## TaNbCN (Pmm2): determination of the strain along [010] under uniaxial stress that yields a target Fermi velocity

The strain along [010] under uniaxial stress at which the Fermi velocity of TaNbCN (Pmm2) equals 3.671 ×10⁵ m/s within 0.005 ×10⁵ m/s is sought. Calculations are carried out with r2SCAN in VASP 6.6.1. The available settings are limited to 0, +1, +2 and +3 %, and no runs are possible at other values.

The initial setting is +2 %, for which the calculation gives 3.711 ×10⁵ m/s. This value is above the target. Since the direction of the required change cannot be inferred from a single run, a second run is made at +1 %, which gives 3.737 ×10⁵ m/s. The last two runs are joined by a straight line, which meets the target at roughly +3.5 %. A run at +3 %, the nearest available setting, yields 3.668 ×10⁵ m/s. This is within the tolerance around the target of 3.671 ×10⁵ m/s, and the search is ended after three runs.